Which share of Bi replaced by Sb gives CdSnBi2 (I-42d) a Debye temperature of 142 K within 2 K? Runs with PET-MAD-S 1.6 in UPET answer this. Runs are possible only at 0, 25, 50 and 75 %.

At 25 % the value is 152 K. The result is too high, but a single run does not give the direction. At 0 %: 141 K. With 141 K at 0 %, the target of 142 K is met after two runs. Interpolation between runs puts exactly 142 K at about 2.3 %.